## Search over strain along [001] under uniaxial stress for a specified uniaxial stress of LaB6 (Pm-3m)

At what strain along [001] under uniaxial stress does LaB6 (Pm-3m) have a uniaxial stress of -7.978 GPa, within 0.700 GPa? This is determined by calculation, using SCAN in VASP. For this study, calculations are possible at -1.5, -0.75, +0.75 and +1.5 % and at no other setting.

We began at +1.5 %, which gives 7.138 GPa. It is known that more stretching needs more tensile stress. As the present value is too high, the next run uses -0.75 %, which returns -3.799 GPa. A straight line through the last two runs suggests -1.61 %. The nearest setting that can be used is -1.5 %, giving -7.739 GPa. This is within tolerance of the target, so the search ends after three runs.

For reference, all runs are tabulated below in chronological order.

| strain (%) | uniaxial stress (GPa) |
|---|---|
| 1.5 | 7.138 |
| -0.75 | -3.799 |
| -1.5 | -7.739 |